### A prescribed electron affinity for HgSe (zinc blende) and the thickness of a film with (110) faces required to reach it

The following question is considered: at which thickness of a film with (110) faces is an electron affinity of 5.031 eV obtained for HgSe (zinc blende), within 0.050 eV? It is answered by calculations with SCAN in VASP. All calculations were performed on structures that had been relaxed with r2SCAN beforehand. The settings open to calculation are restricted to 4.3, 8.7, 13 and 17.4 Å.

At 17.4 Å, the first run yields 5.223 eV. The first run was made at the outermost setting available, and the value it gave lies above the target. Only settings on one side therefore remain, and the next run is made at 8.7 Å, which gives 4.789 eV.

As the target lies between the results for 8.7 Å and 17.4 Å, the setting 13 Å is taken in between, where 5.056 eV is obtained. With this result the target of 5.031 eV is reached within the tolerance, and the search is ended.